## Search over biaxial strain in the (0001) plane for a set density in Ga2PN (P3m1)

This entry looks for the biaxial strain in the (0001) plane at which Ga2PN (P3m1) has a density of 4.87 g/cm³, within 0.02 g/cm³. The runs use PBE in VASP. The choice of setting is limited to -3, -1.5, 0, +1.5 and +3 %.

First run: 4.74 g/cm³ at 0 %.

A value that is too low calls for a change of setting. It is known that stretching a crystal usually lowers its density. This points to -3 %. With -3 %, the value is 4.97 g/cm³.

A linear estimate from the last two runs puts the target near -1.7 %. The run is made at -1.5 %, the closest available setting. The result is 4.86 g/cm³.

The search ends here, after three runs. The result is within the tolerance.